It is to be determined at which share of Cu replaced by Ni the density of CuO (P4_2/mmc) is 6.391 g/cm³, with a tolerance of 0.010 g/cm³. PBEsol calculations in the unnamed code are used for this. The runs are limited to 0, 50, 75 and 100 %, and no other settings can be calculated.

A first run was made at 0 %, giving 6.194 g/cm³.

The first run was made at an end of the available range, and the value obtained was too low. Only settings on one side therefore remain, and 50 % is used next. A value of 6.330 g/cm³ is obtained.

Drawing a straight line through the last two results gives about 72 % for the target. At 75 %, the nearest setting available, 6.398 g/cm³ was found.

As the target is reached within the tolerance, the search is stopped. Three runs were made in all.